We search for the strain along [010] under uniaxial stress that brings the uniaxial stress of Ti2TaVO8 (P1) to -5.773 GPa ± 0.600 GPa, using PBE in the unnamed plane-wave code. No settings other than -3, -1.5, +1.5 and +3 % can be run.

A first calculation at -1.5 % returns -2.817 GPa.

Because more stretching needs more tensile stress, a value that is too high points to -3 % as the next setting. That run gives -5.615 GPa. This meets the target: at -3 % the value is -5.615 GPa, after two runs.